My question here is which of 8 crystals that contain bromine reaches a minimum direct gap of 1.36 eV, with a tolerance of 0.09 eV. I answered it by calculating candidates one after another with vdW-DF2 in SIESTA.

The table below gives the volume per atom for each candidate, as obtained in earlier calculations.

```json
[
  {"candidate": "Ca6P3Br2Cl", "structure": "P31m", "volume per atom (Å³)": 31.151},
  {"candidate": "Ca6As3Br2Cl", "structure": "P31m", "volume per atom (Å³)": 32.891},
  {"candidate": "TiPbBr6", "structure": "R3", "volume per atom (Å³)": 33.050},
  {"candidate": "Li4BrCl3", "structure": "Cmmm", "volume per atom (Å³)": 18.875},
  {"candidate": "KBrO3", "structure": "P2_1/m", "volume per atom (Å³)": 19.114},
  {"candidate": "Ca6Bi3Br2Cl", "structure": "P31m", "volume per atom (Å³)": 38.731},
  {"candidate": "Ca6Sb3Br2Cl", "structure": "P31m", "volume per atom (Å³)": 37.413},
  {"candidate": "BiBr3", "structure": "P2_1/c", "volume per atom (Å³)": 36.776}
]
```

Earlier results for crystals that contain bromine show that those with a larger volume per atom mostly have a smaller minimum direct gap. I use this to guide the choice of the next candidate.

The first candidate is Ca6P3Br2Cl, with a minimum direct gap of 2.15 eV.

This is too high, so I turned to a crystal with a larger volume per atom: BiBr3, whose volume per atom is 36.776 Å³. It gives 2.44 eV.

With BiBr3 the value went the wrong way, against the expected tendency. Clearly the volume per atom does not settle the matter alone, and the search goes on. Since the value exceeds the target, the next candidate should have a larger volume per atom. I chose Ca6Bi3Br2Cl (38.731 Å³) and obtained 1.01 eV.

A straight line through the last two results puts the target at a volume per atom of about 38.253 Å³. Of the remaining candidates, Ca6Sb3Br2Cl comes nearest, at 37.413 Å³, and it gives 1.44 eV.

This is the crystal I was looking for, so the search ends here, after four runs.